# Finding a given work function among films with (101) faces that contain platinum

Candidates: 8 films with (101) faces that contain platinum. Target work function 5.447 eV ± 0.020 eV. One calculation per candidate, PBE, VASP 6.6.1.

From earlier calculations, mean nearest-neighbour distance is already available for each candidate:

| candidate | crystal structure | film | mean nearest-neighbour distance (Å) |
|---|---|---|---|
| CoPt(101) | P4/mmm | 6.5 Å | 2.601 |
| Al10Cu3Pt2(101) | – | 10 Å, Pt at the surface | 2.501 |
| Pt2Si(101) | I4/mmm | 9.9 Å | 2.419 |
| Pd3Pt5Rh2(101) | – | 11 Å, Rh at the surface | 2.750 |
| PdPt(101) | P4/mmm | 9.1 Å | 2.753 |
| FeNi2Pt(101) | – | 8 Å, Pt at the surface | 2.505 |
| Ni2Pd3Pt5(101) | – | 11 Å, Ni at the surface | 2.679 |
| Au2Pd3Pt5(101) | – | 11 Å, Au at the surface | 2.756 |

The choice of candidates relies on earlier results for films with (101) faces that contain platinum, in which a larger mean nearest-neighbour distance has mostly come with a larger work function.

Start with Au2Pd3Pt5(101): 5.492 eV. Above target, so smaller mean nearest-neighbour distance next: Pd3Pt5Rh2(101), mean nearest-neighbour distance 2.750 Å, gives 5.428 eV. This is the crystal sought. Search closed.